The question now is at which pressure the mean nearest-neighbour distance of Zr2AuBiO6 (P4/mmm) reaches 2.221 Å, to within 0.001 Å. I answer it with SevenNet-0 calculations in SevenNet. Keep in mind that the only settings I am able to compute are 0, 1.5, 3 and 6 GPa.

My first calculation is at 0 GPa. It gives 2.235 Å.

So far the result is too high, and I know that pressure usually brings the atoms closer together. That points me to 3 GPa. It gives 2.221 Å. This is near enough to 2.221 Å, and the search is finished.